### Screening crystals that contain germanium by effective electron mass

We look for a crystal with an effective electron mass of 0.468 mₑ within 0.010 mₑ among 10 crystals that contain germanium. Each candidate gets its own PBE calculation in VASP.

We start from the band gap of the candidates, which earlier calculations provide and the following table shows.

```
candidate	band gap (eV)
ZrGeO4 (Cmmm)	1.30
HfSiGeSnO8 (Pmmm)	1.25
GeS2 (P6_222)	0.81
GeSeS (I2_12_12_1)	1.85
Sr2ZrGeO6 (C2/m)	3.88
HfSiGeN4 (P2_1/m)	2.16
Zr2Zn4SiGeN8 (P1)	2.24
ZrSi4GeN8 (R3m)	1.35
ZrSi2GeO8 (Pm)	1.55
BaSrCaMgGe2O8 (P3m1)	3.62
```

To choose candidates, we use a trend from earlier results: among crystals that contain germanium, a larger band gap mostly comes with a larger effective electron mass.

First we compute GeS2 and find an effective electron mass of 0.173 mₑ. We need a larger band gap and take Zr2Zn4SiGeN8, with 2.24 eV. It returns 0.388 mₑ. Too low, so we turn to a larger band gap and pick BaSrCaMgGe2O8 (3.62 eV). The result is 0.388 mₑ. The result falls short of the target. Next comes Sr2ZrGeO6, whose band gap is larger at 3.88 eV, and it yields 0.464 mₑ. The result satisfies the target 0.468 mₑ, so the search ends here. It takes four runs.